The question is at which uniaxial strain along z the volume per atom of Na (bcc) reaches 35.98 Å³, within 0.07 Å³. Calculations with PBEsol in the unnamed code answer it. The available runs are limited to -3, -2.5, -1.5, -1, -0.5, 0, +0.5, +1, +1.5, +2 and +3 %.

Starting at +1 %, the value is 36.71 Å³. The result so far is too high. Since stretching a crystal usually gives it more volume, the next setting is -1.5 %. It gives 35.80 Å³. A linear estimate from the last two runs puts the target near -1.01 %. The closest available setting is -1 %, which gives 35.98 Å³. This is within the tolerance. The search ends here.